Which biaxial strain in the (001) plane gives Ba2HfTiO6 (Pmm2) a volume per atom of 13.83 Å³? A deviation of up to 0.02 Å³ is accepted. The volume per atom is calculated with PBEsol in VASP 6.6.1. Only -1, -0.5, 0, +0.5 and +1 % are open to calculation.

Start at 0 %. This gives 13.64 Å³.
So far the result is too low. We know that stretching a crystal usually gives it more volume. That points to +0.5 %, which gives 13.73 Å³.
A linear estimate from the last two points gives about +1.06 %. We run the closest available setting, +1 %, and get 13.82 Å³.
That is within the tolerance, so no further run is needed. Total: three runs.